**Which of the crystals that contain phosphorus has the band gap we want**

Here there are 14 crystals that contain phosphorus, and the goal is the one whose band gap comes to 1.62 eV, within 0.05 eV. Each candidate is calculated separately with PBE+D3, using SIESTA 5.4.2. The starting point is a set of structures relaxed with PBEsol, a different method from the one behind these results. We already know the mean atomic mass of all the candidates:

\begin{tabular}{lrr}
\hline
candidate & structure & mean atomic mass (u) \\
\hline
Al8AsP7 & Cm & 32 \\
GaInP2 & P3m1 & 62 \\
Ga6Sb3As2P & Cm & 80 \\
Al3In2P5 & Imm2 & 47 \\
Ga5InP6 & Cm & 54 \\
Al3Ga2As3P2 & Imm2 & 51 \\
Ga3AsP2 & P3m1 & 58 \\
Al3In2As4P & Imm2 & 64 \\
Al3GaP4 & P-43m & 34 \\
Ga3SbAsP & Cm & 73 \\
Ga3AsP2 & Cmc2\_1 & 58 \\
GaB3P4 & P-43m & 28 \\
GaIn2As2P & Imm2 & 80 \\
Al5GaP6 & Pmm2 & 33 \\
\hline
\end{tabular}

So, going by earlier results for crystals that contain phosphorus, a higher mean atomic mass mostly means a smaller band gap, and that is how the candidate is chosen.

Our first pick is Al3In2P5. It comes out at 1.27 eV. The value is too low. The next choice is therefore Al3GaP4, which has a lower mean atomic mass of 34 u, and its result is 1.62 eV. That matches the target of 1.62 eV, so this is the crystal the search was after.